We search 10 crystals that contain tungsten for one with a formation energy of -0.3896 eV/atom within 0.0400 eV/atom, calculating formation energy with PET-OMat-S in UPET for one candidate at a time.

The following table lists the known mean atomic mass of each candidate.

<table>
<tr><th>candidate</th><th>structure</th><th>mean atomic mass (u)</th></tr>
<tr><td>TiW2MoSi8</td><td>Cmmm</td><td>61.3</td></tr>
<tr><td>Li12WMoN8</td><td>P-4m2</td><td>21.6</td></tr>
<tr><td>TiNiCuW</td><td>F-43m</td><td>88.5</td></tr>
<tr><td>ReW</td><td>CsCl type</td><td>185.0</td></tr>
<tr><td>VW</td><td>Cmmm</td><td>117.4</td></tr>
<tr><td>W4N3</td><td>I4/mmm</td><td>111.1</td></tr>
<tr><td>NbCrWSi6</td><td>I4mm</td><td>55.3</td></tr>
<tr><td>Sr2CdWS6</td><td>I4/m</td><td>66.4</td></tr>
<tr><td>Ta2PtWSi3Ge</td><td>Pm</td><td>112.2</td></tr>
<tr><td>CoW2Si</td><td>F-43m</td><td>113.7</td></tr>
</table>

For crystals that contain tungsten, a higher formation energy is mostly found together with a higher mean atomic mass, according to earlier results. Candidates are chosen accordingly.

The first calculation, for ReW, yields 0.0979 eV/atom. The next candidate, VW, has a lower mean atomic mass of 117.4 u, chosen because the last result was too high. Its result is -0.0655 eV/atom. This is above the target, so the next candidate has a lower mean atomic mass: TiNiCuW, with a mean atomic mass of 88.5 u. It gives 0.1548 eV/atom. Contrary to the rule, the result for TiNiCuW is further from the target. Mean atomic mass therefore does not fully control the result. Since the result is too high, the next candidate has a lower mean atomic mass. Li12WMoN8, with 21.6 u, gives -0.8308 eV/atom. A straight line through the last two results places the target at a mean atomic mass of about 51.5 u. The closest remaining candidate is NbCrWSi6 (55.3 u), which gives -0.3591 eV/atom. As this result lies within tolerance of the target value, this crystal is the one sought.